Screening crystals that contain hydrogen for a specified minimum direct gap

To find which of 10 crystals that contain hydrogen reaches a minimum direct gap of 2.351 eV within 0.080 eV, the minimum direct gap is calculated for one candidate after another with LDA in Quantum ESPRESSO.

For all candidates, the mean atomic mass is known beforehand:

| candidate | structure | mean atomic mass (u) |
|---|---|---|
| InHO2 | Pmn2_1 | 37 |
| HgH2 | rutile | 68 |
| LiHO | P4/nmm | 8 |
| LiH | rock salt | 4 |
| LiSrH3 | cubic perovskite | 20 |
| AlHO2 | Pmn2_1 | 15 |
| Sr2RuH6 | Fm-3m | 31 |
| Ba2RuH6 | Fm-3m | 42 |
| Mg2RuH6 | Fm-3m | 17 |
| Ca2RuH6 | Fm-3m | 21 |

Among crystals that contain hydrogen, a higher mean atomic mass mostly goes with a smaller minimum direct gap, according to earlier results. The search uses this. Run 1 is Sr2RuH6. Its minimum direct gap is 2.199 eV. To bring the value up, LiSrH3 is taken next, with a lower mean atomic mass of 20 u. It gives 2.541 eV. The straight line through the last two results reaches the target at a mean atomic mass of about 26 u, and Ca2RuH6 (21 u) is closest among those left. It gives 2.385 eV. This crystal meets the criterion, so no further candidates are checked.